## Biaxial strain in the (0001) plane as a route to a target mean nearest-neighbour distance in GaInAs2 (R3m)

The question is at which biaxial strain in the (0001) plane the mean nearest-neighbour distance of GaInAs2 (R3m) reaches 2.523 Å, within 0.002 Å. Calculations with PBEsol in GPAW 26.7.0 answer it. Calculations are available only at -2, -1, 0, +1 and +2 %, so the answer must be chosen from these settings.

A first calculation at 0 % yields 2.506 Å. The value so far is too low. Since stretching a crystal usually moves its atoms apart, the next run uses +1 %, which gives 2.515 Å. A linear estimate from the last two results puts the target at about +1.9 %, so the run is made at +2 %, the closest setting available, and gives 2.523 Å. This agrees with the target of 2.523 Å within the tolerance, so the search ends after three runs.